**Finding the right biaxial strain in the (001) plane for a chosen strain normal to the plane in Ga2O3 (C2/m)**

The goal is a strain normal to the plane of 0.7 % for Ga2O3 (C2/m), give or take 0.1 %. The question is what biaxial strain in the (001) plane gets there. We use LDA calculations in CP2K 2026.2 to find out. Runs were possible at a fixed set of settings only. These were -2, -1, +1 and +2 %.

The search begins at +2 %, with a result of −1.2 %.

The search tries +1 % next and gets −0.6 %. The reason for this choice is simple. The value was too low, and a crystal that is stretched in a plane usually gets thinner across it.

Draw a straight line through the last two points. It reaches the target near −1.2 %. At −1 %, the nearest option, the result is 0.7 %.

That is within the tolerance, and the search ends.